The aim here is to find the biaxial strain in the (10-10) plane at which Rh3Si2 (P-3m1) attains a volume per atom of 14.11 Å³, to within 0.04 Å³. The answer comes from calculations with MACE-MPA-0, run in MACE 0.3.16. Within this study, a crystal can be computed at -3, -1.5, 0, +1.5 and +3 % only.

An initial run is made at +1.5 %, and it gives 14.34 Å³. It is well established that stretching a crystal usually gives it more volume. As the current result was too high, the setting -1.5 % was the sensible next choice, and it returned 13.89 Å³.

A straight line through the previous two results meets the target at approximately 0.0 %. Running at the nearest available setting, 0 %, gives 14.11 Å³. With this result inside the tolerance, the search is complete after three runs.

The following table summarises each of these runs in turn, from the first to the last.

```
strain (%)  volume per atom (Å³)
1.5                        14.34
-1.5                       13.89
0                          14.11
```